Finding the thickness of a film with (010) faces that gives CaAg (Cmcm) a target work function

Target: a work function of 2.619 eV ± 0.004 eV for CaAg (Cmcm). The setting varied is thickness of a film with (010) faces, and each run is a PBE calculation in GPAW. The available settings are limited to 5.7, 11.4, 17.1 and 22.8 Å.

Run 1 is at 11.4 Å and gives 2.692 eV. This is too high, and a single run does not show which direction to take, so a second run is made at 22.8 Å. It gives 2.705 eV. That moved away from the target. Going the other way, to 5.7 Å, yields 2.620 eV. The value is accepted, being within the tolerance, and the search ends.

Below is a complete list of the runs described in this section, in chronological order.

```json
[
  {"thickness (Å)": 11.4, "work function (eV)": 2.692},
  {"thickness (Å)": 22.8, "work function (eV)": 2.705},
  {"thickness (Å)": 5.7, "work function (eV)": 2.620}
]
```